### Mean nearest-neighbour distance of NbO2 (single layer) against biaxial strain in its plane, aiming for a target value

Runs with PBE in CP2K 2026.2 are used to pin down the biaxial strain in its plane at which the mean nearest-neighbour distance of NbO2 (single layer) equals 2.091 Å, to within 0.001 Å. The set-up allows -0.5, 0, +0.5 and +1 % only, so any answer has to come from one of these.

A first calculation at +0.5 % comes out at 2.089 Å. Because stretching a crystal usually moves its atoms apart, and the current value is too low, +1 % is the setting to try next. It gives 2.095 Å. Neither +0.5 % nor +1 % is close enough, although 2.091 Å lies between their results and no setting exists in between. The nearer of the two is +0.5 %, at 2.089 Å. A linear estimate gives roughly +0.67 % for the target.